This search looks for the biaxial strain in the (0001) plane that brings the minimum direct gap of InTe (P6_3/mmc) to 0.273 eV, to within 0.050 eV, using PBE+D3 in SIESTA 5.4.2. Runs are available at -3.6, -2.4, -1.2 and 0 % and at no other settings.

The search begins at 0 %, where the result is 0.170 eV.

Since the opening run was already at an extreme setting and fell short, the search could only move in one direction from there. It turned next to −1.2 %, which yields 0.405 eV. In the end no setting hits the mark. The neighbouring settings −1.2 % and 0 % give results that bracket the target of 0.273 eV, yet neither falls within the tolerance. The closer of the two is 0 %, at 0.170 eV, and a straight line between the two results would reach the target at roughly −0.5 %.